Goal: a maximum atomic spin moment of 1.26 μB for Fe3NiB4 (Imm2), within 0.01 μB, by varying the biaxial strain in the (010) plane. All runs use PBEsol in Quantum ESPRESSO. Each run must use one of the following settings: -1.2, 0, +1.2 and +2.4 %.

The first run, at 0 %, gives 1.33 μB. This is too high, and one run does not show which way to go, so a second run is made at +1.2 %. It gives 1.39 μB. The linear estimate from the last two runs is about -1.4 %. The next run uses the nearest available setting, -1.2 %, and gives 1.26 μB. That is close enough to 1.26 μB, and no further runs are made.

The complete list of runs, in chronological order, is as follows.

```
strain (%)	max. spin moment of an atom (μB)
0	1.33
1.2	1.39
-1.2	1.26
```